# Finding the right biaxial strain in the (001) plane for a target volume per atom in YNbO4 (P2_1)

For YNbO4 (P2_1), I searched for the biaxial strain in the (001) plane that sets its volume per atom to 12.43 Å³, within 0.02 Å³, using PET-OMat-S in UPET. Only the following settings could be computed: -3, -2, -1 and 0 %.

I started at -3 % and got 12.00 Å³. So far the value was too low. It is well established that stretching a crystal usually gives it more volume, so the next setting to try was -1 %, and it gave 12.27 Å³. A straight line through the last two runs reaches the target at about +0.2 %. The nearest setting available is 0 %, and it gives 12.42 Å³. This is within the tolerance, so the search is over.